The candidates are 13 crystals of two elements. The goal is a c-axis phonon-limited resistivity at 300 K of 7.2 μΩ cm, within 1.0 μΩ cm. We calculate the c-axis phonon-limited resistivity at 300 K of one candidate after another, with r2SCAN in the unnamed plane-wave code.

Earlier calculations provide the Fermi velocity. The table shows it for each candidate.

```
candidate,structure,mean Fermi velocity (×10⁵ m/s)
VSi2,I4/mmm,5.409
NbW2,I4/mmm,8.421
InAg3,I4/mmm,13.435
ZnPt,WC type,8.048
PdSe,NiAs type,5.068
TiAl3,I4/mmm,4.972
WMo,P4/nmm,5.561
Pt3Ru,P4/mmm,3.769
CuIr,WC type,3.088
PtIr,R-3m,5.076
RhRu,WC type,4.707
CuRh2,I4/mmm,3.311
VS,WC type,3.534
```

Earlier results for crystals of two elements show that a higher Fermi velocity mostly goes with a lower c-axis phonon-limited resistivity at 300 K. We use this to choose. The calculation for CuIr comes first. It gives a c-axis phonon-limited resistivity at 300 K of 37.6 μΩ cm. The result is above the target. We pick a crystal with a higher Fermi velocity. This is InAg3, at 13.435 ×10⁵ m/s. It gives 5.4 μΩ cm. Too low. Next is NbW2, whose Fermi velocity is lower (8.421 ×10⁵ m/s). The result is 4.2 μΩ cm. The result for NbW2 moved away from the target. This goes against the rule of thumb. So the Fermi velocity is not all that counts. The search goes on. Since the result is below the target, I picked ZnPt, with a lower Fermi velocity of 8.048 ×10⁵ m/s, and got 4.5 μΩ cm. This is too low, so we need a lower Fermi velocity. WMo has 5.561 ×10⁵ m/s. Its result is 6.4 μΩ cm. So this is the crystal we wanted. It meets 7.2 μΩ cm.